### Choosing the biaxial strain in the (0001) plane that gives Nb4PC2S (P-6m2) a wanted in-plane stress

For Nb4PC2S (P-6m2), where does the in-plane stress hit 3.795 GPa, to within 0.700 GPa, as we vary the biaxial strain in the (0001) plane? We find out with PBE in VASP. Now, runs can be done at -2.4, -1.2, +1.2 and +2.4 %, but not at any other setting.

Our opening run at +2.4 % yields 6.827 GPa.

The value so far is too high, and since more stretching needs more tensile stress, the next setting to try is -1.2 %, which gives -3.465 GPa.

A straight line through the last two runs reaches the target at about +1.3 %. The nearest setting we can use is +1.2 %, and it gives 3.379 GPa.

So we have hit the target of 3.795 GPa within the tolerance, and it took three runs in total.

Here are all of those runs again, listed in the order we did them.

| strain (%) | in-plane stress (GPa) |
|---|---|
| 2.4 | 6.827 |
| -1.2 | -3.465 |
| 1.2 | 3.379 |